## Finding the strain along [100] under uniaxial stress that gives Pb2O3 (Cmcm) a target density

The aim is to find the strain along [100] under uniaxial stress that brings the density of Pb2O3 (Cmcm) to 10.191 g/cm³, with a tolerance of 0.010 g/cm³. Runs were done with PBEsol in VASP 6.6.1. The available settings are limited to -2, -1, 0, +1 and +2 %.

The first run, at 0 %, gives 10.139 g/cm³. The value so far is too low. Since stretching a crystal usually lowers its density, the next run uses −2 %, which gives 10.247 g/cm³. The linear estimate based on the last two points is about −1.0 %. Since −1 % is the nearest setting that can be used, it was run next and yields 10.194 g/cm³. With this, the tolerance is satisfied and the search was stopped.

The runs are summarized in the following table, in chronological order.

| strain (%) | density (g/cm³) |
|---|---|
| 0 | 10.139 |
| −2 | 10.247 |
| −1 | 10.194 |